The aim is to find the pressure that gives Bi2AsSeCl (I-4m2) a mean nearest-neighbour distance of 3.004 Å, to within 0.001 Å. Runs with TPSS in VASP settle the question. Runs are available only at the following settings: 0, 0.5, 1 and 2 GPa.

A first run at 0.5 GPa yields 2.996 Å.
At this point the value is too low. We know that pressure usually brings the atoms closer together. Following that, the next choice is 0 GPa, and the result is 3.004 Å.
This is close enough to 3.004 Å, so no further runs are needed.